For Ga2AsP (R3m), we are looking for the thickness of a film with (11-20) faces that gives an ionisation energy of 5.41 eV within 0.02 eV. Each run is a PBE calculation in CP2K. Before these calculations, we relaxed all structures with LDA. Runs are only possible at 3.9, 5.8, 7.8 and 9.7 Å.

At 7.8 Å, the starting point, the result is 5.15 eV. This falls short of the target, and a single run gives no direction, so we added a run at 9.7 Å. The result is 5.10 eV. The value moved away from the target, so the next run is on the other side, at 5.8 Å, giving 5.19 eV. That step went the right way but not far enough, so we moved on to 3.9 Å. It gives 5.42 eV. We are now within the tolerance of the target, so no further runs are needed. In total the search took four runs.